I looked for the strain along [11-20] under uniaxial stress at which Bi5Sb3 (R3m) has a mean nearest-neighbour distance of 2.995 Å, allowing 0.001 Å either way, using r2SCAN in VASP. Only the settings -1.6, -0.8, 0, +0.8 and +1.6 % can be run, and no values in between.

A first run at 0 % gave a value of 3.007 Å. It is known that stretching a crystal usually moves its atoms apart. As the value was too high, the next run used -1.6 %, and the result was 2.996 Å. As this is within the tolerance, no further runs were needed. The search took two runs in total.